The task: find one of 11 crystals of space group I4mm that contain oxygen whose degree of spin polarisation near the Fermi level is 48.59 %, within 3.00 %. We calculate candidates one by one with PBE in VASP.

For each candidate, earlier calculations provide the volume per atom. We list these values below.

```
candidate  volume per atom (Å³)
KLaMoO4                    14.3
SmCuBiO4                   14.0
SrCaRuO4                   13.3
BaSrRhO4                   14.9
CuSnO2                     16.2
BaSrIrO4                   15.1
LaYMnO4                    13.1
NaLaVO4                    12.6
PrInPdO4                   13.3
LaNdCuO4                   13.9
SmYCuO4                    12.9
```

For crystals of space group I4mm that contain oxygen, earlier results link the two properties: when the volume per atom is larger, the degree of spin polarisation near the Fermi level is mostly lower. We choose candidates with this in mind.

NaLaVO4 goes first. It gives 86.78 %.

Too high. LaNdCuO4 has a larger volume per atom, 13.9 Å³. Its result is 89.53 %.

The result for LaNdCuO4 moves away from the target. This goes against the rule of thumb. So the volume per atom is not all that counts. The search goes on. We need a lower value, so we move to a larger volume per atom. BaSrIrO4 has 15.1 Å³ and gives 6.17 %.

We draw a straight line through the last two points. It predicts the target near a volume per atom of 14.5 Å³. The closest remaining candidate is KLaMoO4 (14.3 Å³). Its result is 46.67 %.

This crystal fits the target of 48.59 %. We end the search here.